The uniaxial stress of AlAs (zinc blende) should reach 1.749 GPa within 0.200 GPa. The strain along [001] under uniaxial stress is varied to find the point. Method: PBE+D3(BJ), program: CP2K. The available settings are -2.4, -1.2, +1.2 and +2.4 %. No others can be run.

First setting -1.2 %. The value comes out as -0.864 GPa. The value so far is too low. It is known that more stretching needs more tensile stress. So the next setting is +2.4 %. It gives 1.877 GPa. This lies within the tolerance. The search ends. Exactly 1.749 GPa corresponds to about +2.23 %, interpolated between runs.